Finding the pressure that gives B4AsP2N (Amm2) its wanted lattice parameter a

The task: find the pressure that gives B4AsP2N (Amm2) a lattice parameter a of 3.04 Å, within 0.01 Å. We use PBEsol in VASP 6.6.1. Only the settings 0, 4, 8 and 12 GPa are available for a run, and the search stays within them.

The search begins at 8 GPa, which gives 3.06 Å. At this point the value is too high. The next run uses 12 GPa, because pressure usually shortens the lattice parameters, and it gives 3.04 Å. The search ends here, since the result matches 3.04 Å within the tolerance.